**Which biaxial strain in the (0001) plane brings the mean nearest-neighbour distance of Zn4CdS5 (R3m) to its target value**

For Zn4CdS5 (R3m) we set out to find the biaxial strain in the (0001) plane at which its mean nearest-neighbour distance reaches 2.347 Å, within 0.001 Å, by calculation with Stillinger-Weber in LAMMPS. Only the settings -2.4, -1.2, 0, +1.2 and +2.4 % were available for runs, and no values between them have been computed.

A first run at +1.2 % yielded 2.353 Å.

Since stretching a crystal usually moves its atoms apart, and the value found so far was too high, the search shifted to −1.2 %, where the result was 2.349 Å.

Drawing a straight line through the two most recent results puts the target near −2.4 %. We therefore chose −2.4 %, which is as close as the settings allow, and found 2.347 Å.

The result matches the target of 2.347 Å within the tolerance, and with three runs made the search was finished.